## TiNiSi4 (P2/c): setting the lattice parameter a by pressure

Using MACE with MACE-MPA-0, we look for the pressure at which the lattice parameter a of TiNiSi4 (P2/c) comes to 5.5741 Å, to within 0.0100 Å. Sampling is restricted to 0, 2.5, 5 and 10 GPa, with nothing in between.

Starting at 2.5 GPa yields 5.6558 Å. So far the result is too high. Because pressure usually shortens the lattice parameters, the search turns to 10 GPa. The run there gives 5.5084 Å.

By a linear estimate, the target lies at about 6.7 GPa. Running at the nearest setting, 5 GPa, yields 5.5800 Å. The target of 5.5741 Å is met within the tolerance, and the search is complete after three runs.